Search among crystals that contain selenium for a set maximum zone-centre phonon frequency without LO shift

Search among 12 crystals that contain selenium for a maximum zone-centre phonon frequency without LO shift of 280 cm⁻¹, tolerance 20 cm⁻¹. Method: r2SCAN in the unnamed plane-wave code, one candidate per run.

Earlier runs already give the mean nearest-neighbour distance for all candidates. See the table.

| candidate | structure | mean nearest-neighbour distance (Å) |
|---|---|---|
| Sn5PbSe6 | C2/m | 2.99 |
| Mg3ZnSe4 | Cmmm | 2.70 |
| LiAl3As2Se2 | P-4m2 | 2.45 |
| KNi2Se2 | I4/mmm | 2.56 |
| Zn3CdSe4 | P3m1 | 2.48 |
| ThSe2 | Pnma | 2.99 |
| Cd5HgSe3S3 | P3m1 | 2.59 |
| IrSe2 | rutile | 2.46 |
| Mg2SiGeSe6 | R3 | 2.52 |
| CdSnSe2 | P4/mmm | 2.92 |
| Zn3Be2SeS4 | R3m | 2.21 |
| Se2C | C222_1 | 1.99 |

The choice follows a trend seen in earlier results. For crystals that contain selenium, those with a larger mean nearest-neighbour distance mostly have a lower maximum zone-centre phonon frequency without LO shift.

Run 1 is CdSnSe2. The maximum zone-centre phonon frequency without LO shift comes out at 122 cm⁻¹. Too low, so we look for a smaller mean nearest-neighbour distance. Cd5HgSe3S3 has 2.59 Å. It gives 288 cm⁻¹. Cd5HgSe3S3 gives 288 cm⁻¹. This is within tolerance. Done in two runs.